**Identifying a crystal of specified mean nearest-neighbour distance among crystals that contain arsenic**

This search examines 10 crystals that contain arsenic for a mean nearest-neighbour distance of 2.8965 Å, with a tolerance of 0.0090 Å. Each candidate is calculated individually with PW91, using GPAW.

The following table gives the known mean atomic mass for every candidate.

\begin{tabular}{lrr}
\hline
candidate & structure & mean atomic mass (u) \\
\hline
In2AsP & P3m1 & 84 \\
GaAs & zinc blende & 72 \\
SnAs & rock salt & 97 \\
GaBAs2 & P3m1 & 58 \\
In4SbAsP2 & P-4m2 & 90 \\
Ga4As3P & P3m1 & 67 \\
Ga3As2P & I-4m2 & 65 \\
Al4SbAs3 & P-43m & 57 \\
OsAs2 & Pnnm & 113 \\
Si3As4 & P6\_3/m & 55 \\
\hline
\end{tabular}

In earlier results for crystals that contain arsenic, the crystals with a higher mean atomic mass mostly also have a larger mean nearest-neighbour distance. The search makes use of this.

The search begins with Ga3As2P, which gives 2.4530 Å. Since the result is too low, the search moves to a higher mean atomic mass. The candidate SnAs, whose mean atomic mass is 97 u, gives 2.8992 Å. Accordingly, this is the crystal sought, and the search is concluded.